## Finding the strain along [100] under uniaxial stress that gives Zn5Ni4Pt (C2/m) a chosen volume per atom

At which strain along [100] under uniaxial stress does the volume per atom of Zn5Ni4Pt (C2/m) reach 12.07 Å³, within 0.01 Å³? Calculations with PBEsol in VASP answer this. Runs can be made at -3, -1.5, 0, +1.5 and +3 % only.

At +3 %, the first result is 12.16 Å³. So far the value was too high. The search moved to 0 % because stretching a crystal usually gives it more volume. This run gave 12.07 Å³. This is within the tolerance, and the search ended.